### Finding the biaxial strain in the (0001) plane that gives HfAlC2 (R-3m) a chosen density

For HfAlC2 (R-3m), the question is which biaxial strain in the (0001) plane gives a density of 8.503 g/cm³ within 0.020 g/cm³. It is answered with PBE calculations, run in VASP. Runs are possible at -1, 0, +1 and +2 %, and not at any setting in between.

The result of the first run, at 0 %, is 8.412 g/cm³. Here the value is too low, and stretching a crystal usually lowers its density. This points to -1 % as the next setting, which yields 8.517 g/cm³.

The result lies within the tolerance, and the search stops here. Between the runs, the value would equal 8.503 g/cm³ at roughly -0.87 %.